I looked for the share of Br replaced by I at which the mean nearest-neighbour distance of SnPbBr4 (single layer) reaches 3.2380 Å, within 0.0100 Å, by calculating it with PBE in VASP 6.6.1. Only 0, 50, 87.5 and 100 % can be used as settings.

At 0 %, the first calculation yields 3.0410 Å. The value from the first run, taken at an end of the range, was too low. The settings left to try all lie on the same side of it. Of these, 87.5 % is next, with a result of 3.1731 Å. The change was in the right direction but too small. Going further, to 100 %, gives 3.2347 Å. The value is within the tolerance, so the search was complete after three runs.